The aim is to find the biaxial strain in the (0001) plane at which ZnO (wurtzite) has a mean nearest-neighbour distance of 1.967 Å, within 0.002 Å. The runs use LDA in VASP. Calculations are available only at 0, +1.5, +3 and +4.5 %.

At +4.5 %, the first result is 1.984 Å. So far the value was too high. The search moved to +3 % because stretching a crystal usually moves its atoms apart. This run gave 1.972 Å. The last run came closer without reaching the target. The search continues to +1.5 %. This yields 1.961 Å. No available setting met the tolerance. The target of 1.967 Å lies between the results for +1.5 % and +3 %, but neither is close enough. The closer result came from +3 %, with 1.972 Å. A straight line between the two results reaches 1.967 Å at about +2.3 %.